# Searching among crystals of three elements for a given minimum direct gap

The goal is a minimum direct gap of 0.7 eV, to within 0.1 eV, among 12 crystals of three elements. Candidates are calculated one after another with r2SCAN+rVV10 in VASP 6.6.1.

The volume per atom of each candidate is known from earlier calculations:

| candidate | structure | volume per atom (Å³) |
|---|---|---|
| LiGaO2 | P4mm | 12.912 |
| HgPbSe2 | P-4m2 | 34.096 |
| Al2TeSe | R3m | 28.147 |
| MgTiO3 | P4mm | 12.196 |
| LaAlO3 | cubic perovskite | 10.766 |
| W2Se3S | Cm | 20.084 |
| Cd2TeS | P-4m2 | 29.647 |
| SiGe2Sn | P-4m2 | 24.640 |
| MoTeSe | P6_3mc | 23.048 |
| GaAlP2 | P3m1 | 20.246 |
| PtSnSe4 | P2/m | 23.825 |
| HfGeTe4 | Cmc2_1 | 29.728 |

In earlier results for crystals of three elements, volumes per atom and minimum direct gaps mostly move in opposite directions: a larger volume per atom, a smaller minimum direct gap. The selection follows this trend. The first candidate is HfGeTe4, with a minimum direct gap of 0.5 eV. Since that is too low, Al2TeSe, with a smaller volume per atom of 28.147 Å³, is next. Result: 1.8 eV. A straight line through the last two results gives a target volume per atom of about 29.485 Å³. Cd2TeS, at 29.647 Å³, is the closest one left and yields 0.9 eV. No crystal was found. Judging by the results and the search rule, the volume per atom should lie between 29.647 Å³ and 29.728 Å³, yet every remaining candidate falls outside this interval. Closest was HfGeTe4, with 0.5 eV.